**Finding a crystal with a given minimum optical phonon frequency among crystals of space group Pmn2_1**

The search runs over 10 crystals of space group Pmn2_1. The target minimum optical phonon frequency is 83.5 cm⁻¹, within 1.0 cm⁻¹. One candidate at a time gets a MACE-MPA-0 calculation in MACE. We start from what earlier calculations give us. That is the bulk modulus of every candidate, listed below.

| candidate | bulk modulus (GPa) |
|---|---|
| Li2ZnSnS4 | 39.6 |
| InBAsP | 64.5 |
| FeCoB2 | 260.8 |
| PdIrSi2 | 176.9 |
| CoPtB2 | 196.6 |
| HfNiSi2 | 154.4 |
| ScVAlAs | 104.3 |
| CuAg2Sn | 74.2 |
| MgCuO2 | 120.2 |
| Mn2PtRuSb2 | 70.2 |

Earlier results give us a hint for crystals of space group Pmn2_1. Those with a higher bulk modulus mostly have a higher minimum optical phonon frequency as well. We let this guide the choice. We start with CuAg2Sn. The result is 58.0 cm⁻¹. That is too low. So we want a crystal whose bulk modulus is higher. We take ScVAlAs, with a bulk modulus of 104.3 GPa. It gives 83.4 cm⁻¹. This is close enough to 83.5 cm⁻¹. So this crystal is the one we wanted.